This entry searches 13 crystals that contain silver for a Young's modulus of 108.89 GPa within 3.00 GPa, calculating one candidate at a time by SevenNet-0 in SevenNet.

Earlier calculations give the following values of volume per atom for the candidates.

```
candidate,structure,volume per atom (Å³)
Cu3AgPt,R3m,14.2
MgAg2SiTe4,Aem2,32.3
Sc4AgPb,P-6m2,23.0
LaGa2Ag3O6,C2/m,14.6
TaAg4,I4/m,17.9
ScAgS2,P3m1,21.1
Li2Ag2SO,Immm,18.0
LiCuAgTeS3I,P1,24.9
GaAgO2,R-3m,12.6
Ti2Cu3Ag,P3m1,14.8
Al4Ni3Ag,R-3m,13.9
Ag4B3C,P-6m2,12.6
Zn3AlAg3Sn,Pm,18.3
```

In earlier results for crystals that contain silver, crystals with a larger volume per atom mostly had a lower Young's modulus. I rely on this when picking the next candidate.

1. Beginning with Li2Ag2SO, I get 34.16 GPa.
2. That is too low, so I turn to a crystal with a smaller volume per atom: GaAgO2, whose volume per atom is 12.6 Å³. It gives 106.96 GPa.

So this is the crystal the search was meant to find.